Screening crystals of space group P4/mmm by density

Sought is a crystal among 13 crystals of space group P4/mmm whose density lies within 0.2 g/cm³ of 8.3 g/cm³. Calculations use LDA in the unnamed code, one candidate after another.

Known in advance is the mean atomic mass of every candidate:

| candidate | mean atomic mass (u) |
|---|---|
| Ti2Fe4SnC | 56.2 |
| BaCaZr2O6 | 45.6 |
| LiAg | 57.4 |
| FeCo2Ni | 58.1 |
| Sr2TiBiO6 | 52.8 |
| Sr2TiNbO6 | 41.2 |
| HfSnO4 | 60.2 |
| Rb2TaNbO6 | 54.1 |
| Zr3GeO8 | 39.5 |
| K2TaNbO6 | 44.8 |
| AlAuO2 | 64.0 |
| SrCaZr2O6 | 40.6 |
| LuTi2BiO6 | 57.6 |

Since earlier results for crystals of space group P4/mmm mostly pair a higher mean atomic mass with a higher density, this trend directs the search.

The search begins with SrCaZr2O6, which gives 5.0 g/cm³. The result lies below the target, so FeCo2Ni, whose mean atomic mass is higher at 58.1 u, is tried. It gives 9.5 g/cm³. Next comes Sr2TiBiO6, whose mean atomic mass of 52.8 u is nearest to 53.4 u, where a straight line through the last two results reaches the target. It gives 6.5 g/cm³. Drawing a straight line through the last two results gives a mean atomic mass of about 56.0 u for the target. Next, then, is Ti2Fe4SnC (56.2 u), with 8.4 g/cm³. The search therefore ends here, after four runs, with the crystal that reaches 8.3 g/cm³.